At what pressure does the volume per atom of H3C8NOF2 (P2_1/c) come to 8.4 Å³, within 0.1 Å³? The runs below, done with rVV10 in VASP 6.6.1, answer this. I should say that runs are possible at 0, 2, 4 and 6 GPa and at nothing in between.

The first run was at 0 GPa, with a result of 9.9 Å³.
Up to now the value is too high. It is known that pressure lowers the volume per atom. Following that, the search moves on to 4 GPa, where the result is 8.7 Å³.
Since the last step helped but didn't go far enough, I continued to 6 GPa. The result was 8.4 Å³.
That meets the target within the tolerance, so there was no need to go further. In all, the search used three runs.